The task is to find which of 10 films with (100) faces that contain vanadium has a density of states near the Fermi level of 1.132 states/eV per atom, within 0.030 states/eV per atom. The density of states near the Fermi level is calculated for one candidate at a time, with PBE in GPAW. We begin from the mean nearest-neighbour distances obtained in earlier calculations, shown for each candidate in the table that follows.

| candidate | crystal structure | film | mean nearest-neighbour distance (Å) |
|---|---|---|---|
| TaV(100) | Cmmm | 8.0 Å | 2.618 |
| Ta7V2B6(100) | – | 9 Å, V at the surface | 2.148 |
| VWSi4(100) | C2/m | 7.9 Å | 2.516 |
| VPt2(100) | Immm | 9.6 Å | 2.573 |
| TiVSi3Ge(100) | C2 | 6.3 Å | 2.522 |
| TaVSe4(100) | Cmmm | 8.7 Å | 2.453 |
| V2SeO3(100) | – | 9 Å, Se at the surface | 1.948 |
| TaVN(100) | P4/nmm | 6.1 Å | 2.059 |
| VW(100) | Cmmm | 6.2 Å | 2.531 |
| Hf2VC3(100) | C2/m | 20.3 Å | 2.170 |

To decide which candidate to try, we rely on earlier results for films with (100) faces that contain vanadium, in which those with a larger mean nearest-neighbour distance mostly also have a higher density of states near the Fermi level. We start with TaVN(100) and obtain a density of states near the Fermi level of 0.964 states/eV per atom. The result is too low, so we pick Ta7V2B6(100), which has a larger mean nearest-neighbour distance of 2.148 Å. Its calculation gives 0.644 states/eV per atom. The result for Ta7V2B6(100) does not follow the expected trend and lies further from the target. So the mean nearest-neighbour distance is not all that counts, and the search goes on. Since the result is below the target, we turn to a crystal with a larger mean nearest-neighbour distance, namely TaVSe4(100) (2.453 Å). It gives 0.485 states/eV per atom. With TaVSe4(100), the value moved away from the target instead of towards it, which shows that the mean nearest-neighbour distance is not the only factor. We continue the search. Since the result is below the target, we turn to a crystal with a larger mean nearest-neighbour distance, namely TaV(100) (2.618 Å). It gives 1.140 states/eV per atom. We have therefore found the crystal in question and can stop here.